Here, 16 crystals with the zinc-blende structure are candidates for a lattice parameter a of 5.1376 Å, with a tolerance of 0.0700 Å. Their lattice parameters a are calculated singly with MACE-MPA-0+D3(BJ), run in MACE 0.3.16, until one fits.

Each candidate's mean atomic mass is known from the outset and appears in the table below.

```
candidate  mean atomic mass (u)
InP                        72.9
HgSe                      139.8
GaAs                       72.3
BAs                        42.9
BeSe                       44.0
HgTe                      164.1
CdSe                       95.7
CdO                        64.2
HfC                        95.3
InN                        64.4
ZnO                        40.7
InAs                       94.9
HgO                       108.3
CsBr                      106.4
AlAs                       51.0
ZnS                        48.7
```

For crystals with the zinc-blende structure, earlier work suggests a general tendency: where the mean atomic mass is higher, the lattice parameter a is mostly larger as well. The search makes use of this. For HgO, the first crystal examined, the result is 5.2719 Å. With the value above the target, CsBr is chosen for its lower mean atomic mass of 106.4 u. Its result is 8.0649 Å. The outcome for CsBr runs against the rule of thumb and takes the value away from the target. Other factors besides the mean atomic mass must play a part, and the search continues. Since the value is too high, the next candidate should have a lower mean atomic mass. ZnO, with 40.7 u, gives 4.5992 Å. Linear estimation gives a mean atomic mass of about 50.9 u for the target. Among the candidates left, AlAs lies nearest at 51.0 u, and its result is 5.6681 Å. The target should lie near a mean atomic mass of 45.9 u, by a straight line through the last two results. BeSe has 44.0 u, the nearest value left. The calculation gives 5.1594 Å. This crystal is therefore the one sought, and the search ends here.